Among 13 crystals that contain nickel, we are looking for a longitudinal speed of sound of 6.604 km/s, within 0.100 km/s, calculating one candidate after another with LDA in SIESTA. The table gives the known mean atomic mass of each candidate.

| candidate | mean atomic mass (u) |
|---|---|
| NiSn (CsCl type) | 88.70 |
| NbNiPt (Imm2) | 115.56 |
| MgNi2Sn (Heusler) | 65.10 |
| FeNi3 (Cu3Au type) | 57.98 |
| Al6Ni2Ru (P-3m1) | 42.26 |
| YNiBi (half-Heusler) | 118.86 |
| ZnNiPt2 (C2/m) | 128.56 |
| FeNi (P4/mmm) | 57.27 |
| NiPtMo (Imm2) | 116.57 |
| TiNiGe (half-Heusler) | 59.73 |
| ScNiP (half-Heusler) | 44.87 |
| NiPt3 (Cu3Au type) | 160.98 |
| AlNi (CsCl type) | 42.84 |

In earlier results for crystals that contain nickel, those with a higher mean atomic mass have tended to show a lower longitudinal speed of sound, and we use that to choose the next candidate. Starting with YNiBi, we get a longitudinal speed of sound of 4.419 km/s. The result is below the target, so the next pick has a lower mean atomic mass. That is AlNi, with 42.84 u, and it gives 6.945 km/s. Going by a linear estimate from the last two results, the target lies at a mean atomic mass of about 53.10 u. The best match left is FeNi at 57.27 u, giving 6.635 km/s. This is the one we were looking for, found after three runs.